Goal of this workflow: a change in volume per atom of −2.7 % (within 0.1 %) for AlBiO3 (cubic perovskite), reached by adjusting the pressure. Each run is a PBEsol calculation in VASP. The settings available for a run are 2, 4, 6 and 8 GPa, and nothing in between.

Running at 4 GPa first, we obtain −1.9 %.
We are above the target, but one run does not give us a slope. At 2 GPa, the next run gives −0.9 %.
Drawing a straight line through the last two points puts the target near 5.6 GPa. We run at 6 GPa, the closest setting we can use, and get −2.7 %.
This meets the target within the tolerance. The search took three runs in total.